Which of 11 crystals of space group Pnma that contain oxygen reaches a band gap of 6.0 eV, within 0.1 eV? To answer this, the band gap is computed with HSE06@PBE in GPAW for one candidate at a time. A prior relaxation with PBEsol provided the crystal structures on which these calculations are based.

Already known for every candidate, the mean atomic mass is given in the following table.

| candidate | mean atomic mass (u) |
|---|---|
| HfPbO3 | 87 |
| PbZrO3 | 69 |
| Li3PO4 | 14 |
| Li2HClO | 13 |
| Ca2SiO4 | 25 |
| AlGaO3 | 29 |
| K2SnO3 | 41 |
| ZnIn2O4 | 51 |
| GaHO2 | 26 |
| MgSnO3 | 38 |
| NaTaO3 | 50 |

The choice is guided by earlier results for crystals of space group Pnma that contain oxygen, where the band gap is mostly smaller when the mean atomic mass is higher.

The search starts with PbZrO3, and the calculation gives 3.8 eV.

The result falls short of the target, so the search moves to MgSnO3, whose mean atomic mass of 38 u is lower. It gives 3.9 eV.

This is too low, so the next candidate should have a lower mean atomic mass. The choice is Li2HClO, whose mean atomic mass is 13 u, and it gives 7.0 eV.

A linear estimate based on the last two results points to a mean atomic mass of about 21 u, so Ca2SiO4, whose mean atomic mass of 25 u is nearest among those left, is calculated next. It gives 6.0 eV.

Since the result lies within the tolerance around the target of 6.0 eV, this crystal is the one sought, and the search is complete.